We seek the share of P replaced by As at which B2PN (P3m1) has a volume per atom of 8.86 Å³. A deviation of 0.05 Å³ is accepted. The volume per atom is calculated with PBE, using Quantum ESPRESSO. Runs are possible at 0, 33.3, 66.7 and 100 %, and at no other setting.

The first run, at 33.3 %, gives 9.18 Å³. The value is above the target. The direction to move is not yet known, so we try 0 %. The result is 8.85 Å³. This is within the tolerance. No further run is needed.